The aim of this part of the work was to locate the pressure for which the lattice parameter c of AlB2N3 (C2/m) equals 7.8996 Å within a tolerance of 0.0100 Å. The calculations were carried out with rev-vdW-DF2 in Quantum ESPRESSO 7.5. Since runs are possible only at 0, 0.5, 1, 1.5 and 2 GPa, the answer is restricted to these values.

Starting at 0 GPa, we obtain 8.1325 Å. It is known that pressure usually shortens the lattice parameters. As the current result was too high, this pointed to 1 GPa as the next setting, and the run there gave 8.0039 Å. Drawing a straight line through the last two points suggests that the target is reached at roughly 1.81 GPa. At the nearest available setting, 2 GPa, the calculation yields 7.9063 Å. The result is thus within the tolerance, and the search concluded after three runs in total.

For completeness, every run discussed in this section is collected in the following table, arranged in the order in which it was carried out.

```
pressure (GPa),c (Å)
0,8.1325
1,8.0039
2,7.9063
```